### Search for a target effective hole mass among crystals that contain sodium

Which of 11 crystals that contain sodium has an effective hole mass of 0.8 mₑ, within 0.1 mₑ? To answer this, the effective hole mass is computed with r2SCAN+rVV10, using VASP, for one candidate at a time. All structures had first been relaxed using PBE, and these calculations start from the relaxed geometries.

Values of the band gap for the candidates are known from earlier calculations and are collected below.

```
candidate      structure  band gap (eV)
NaCaLaCl6           P312            5.0
NaLuTi2O6           Amm2            2.9
KNa2SbBr6           P4/m            0.9
Na2AlGaSi4O12         C2            5.3
KNa2SbCl6           P4/m            1.3
NaCaLaI6            P312            3.3
NaMn2InSe4         I-42m            2.0
NaLaW2O8             I-4            4.5
NaMn2InS4          I-42m            2.3
KNa2SbI6            P4/m            0.4
NaCaLaBr6           P312            4.2
```

Earlier results for crystals that contain sodium indicate that the band gap and the effective hole mass mostly rise together. Candidates with a larger band gap are therefore expected to have a larger effective hole mass.

1. For the first candidate, NaLuTi2O6, the calculated effective hole mass is 1.5 mₑ.
2. The value exceeds the target. The next choice is NaMn2InSe4, which has a smaller band gap of 2.0 eV, and the calculation gives 2.0 mₑ.
3. Here the rule of thumb fails: NaMn2InSe4 moves the result away from the target. The band gap alone cannot predict the outcome, so the search proceeds. Since the result is above the target, a crystal with a smaller band gap is chosen next. This is KNa2SbI6, whose band gap is 0.4 eV, and its result is 0.8 mₑ.

This crystal meets the target of 0.8 mₑ within the tolerance, and the search ends after three runs.